**Progress on screening crystals of two elements by shear modulus**

Which of these 9 crystals of two elements has a shear modulus of 18.24 GPa, within 4.00 GPa? We calculate the shear modulus one candidate at a time with MACE-MPA-0 in MACE. We already have the volume per atom for all candidates from earlier work, as follows.

```
candidate   structure  volume per atom (Å³)
Zr7Co6           R-3m                  16.5
PbTe        rock salt                  35.4
MoO2         P4_2/mnm                  12.2
TiAg3      Cu3Au type                  17.9
RhRu3           P-6m2                  13.9
Hf4O            Pm-3m                  18.0
Al5Hg            P2/m                  17.8
RuSi        CsCl type                  12.6
V13Co3         P4/mmm                  12.8
```

Previous calculations on crystals of two elements show a pattern: where the volume per atom is larger, the shear modulus is mostly lower. This steers our choice.

The search opens with Zr7Co6. Its shear modulus is 40.79 GPa. The result is above the target, so the next pick has a larger volume per atom. That is Hf4O, with 18.0 Å³, and it gives 54.48 GPa. With Hf4O, the value went the wrong way. So the volume per atom is only part of the picture, and we continue. To bring the value down to the target, we chose a crystal with a larger volume per atom, namely PbTe at 35.4 Å³. The result is 20.38 GPa. So this is the crystal we were looking for, and the search ends after three runs.